**Adjusting the biaxial strain in the (0001) plane to reach a target minimum direct gap in ScAlGa2O6 (R3)**

We look for the biaxial strain in the (0001) plane at which ScAlGa2O6 (R3) has a minimum direct gap of 4.606 eV. A result within 0.020 eV of this counts as a match. All runs use LDA in CP2K. It helps to know from the start that runs are possible only at -2.25, -1.5, -0.75 and 0 % and at no setting in between.

To start, we run the calculation at 0 %. It gives 4.325 eV. With −0.75 %, the next run gives 4.514 eV. We chose this setting because the first run, made at one end of the range, gave a value that was too low, which leaves only the settings on one side.

We moved in the right direction, but not far enough. So we go on to −1.5 % and get 4.597 eV. We have reached 4.606 eV within the tolerance, and the search ends here.